Which of 12 crystals that contain potassium reaches an effective hole mass of 3.29 mₑ, within 0.10 mₑ? We answer by computing candidates in turn with PBEsol in VASP.

Earlier calculations give the minimum direct gap of each candidate, as listed below.

| candidate | structure | minimum direct gap (eV) |
|---|---|---|
| KAs4IO6 | P6/mmm | 2.9 |
| KLaNbBiO6 | F-43m | 0.6 |
| KScTi2O6 | Pmm2 | 3.1 |
| K2S3N2O3 | Pm | 1.2 |
| K2S | Pnma | 2.3 |
| K2SI3Br3 | R3m | 0.9 |
| K2SnPbIBr5 | Pmmm | 0.6 |
| KIF2 | R-3m | 2.7 |
| K2LiAs | P6_3/mmc | 0.4 |
| KLiSnN2 | P-4m2 | 0.7 |
| KNaAl2Te4 | I422 | 1.5 |
| KAl2AgF8 | Cmmm | 3.2 |

The choice of candidates follows a trend in earlier results for crystals that contain potassium. There, a larger minimum direct gap mostly comes with a larger effective hole mass.

The search begins with K2SI3Br3. Its effective hole mass is 0.78 mₑ. The result is too low. We therefore pick a crystal with a larger minimum direct gap: KAl2AgF8, at 3.2 eV. It gives 3.25 mₑ. It matches 3.29 mₑ within the tolerance. The search ends after two runs.